Search for a given band gap among films that contain antimony

The question was which of 11 films that contain antimony had a band gap of 0.986 eV, within 0.100 eV. The band gap was calculated for one candidate at a time with r2SCAN+D3(BJ) in the unnamed code. The mean nearest-neighbour distance of each candidate, known from earlier calculations, was as follows.

| candidate | crystal structure | film | mean nearest-neighbour distance (Å) |
|---|---|---|---|
| In6SbAs2P3(10-10) | P31m | 6.5 Å | 2.565 |
| SrCaSbI(110) | P4/mmm | 6.6 Å | 3.189 |
| Si6Sb2N4O3(010) | – | 8 Å, Sb at the surface | 1.749 |
| Hf2AlPt2Sb(110) | I-42d | 8.8 Å | 2.598 |
| Al2SbP(11-20) | R3m | 14.4 Å | 2.424 |
| LaSbO4(001) | Pbcn | 7.7 Å | 2.002 |
| Hf2InPt2Sb(110) | I-42d | 6.7 Å | 2.692 |
| LiSbO3(11-20) | R-3 | 5.2 Å | 1.931 |
| Ga3Sb2P(010) | Imm2 | 18.7 Å | 2.451 |
| InAu3Sb2(110) | I4/mmm | 8.4 Å | 2.759 |
| Li9Bi2Sb(001) | Immm | 14.0 Å | 2.748 |

The choice of candidates followed earlier results for films that contain antimony, in which a larger mean nearest-neighbour distance mostly came with a smaller band gap.

Ga3Sb2P(010) was calculated first. Its band gap was 0.531 eV. Since the value fell short of the target, the next candidate was Al2SbP(11-20), with a smaller mean nearest-neighbour distance of 2.424 Å. Its result was 0.646 eV. The value lay below the target, so LaSbO4(001), with a smaller mean nearest-neighbour distance (2.002 Å), followed. It gave 2.836 eV. After three runs, the search ended without a match. The results so far and the rule that guided the search placed the mean nearest-neighbour distance of the wanted crystal between 2.002 Å and 2.424 Å, but none of the untried candidates fell in that range. The closest result was that of Al2SbP(11-20), at 0.646 eV.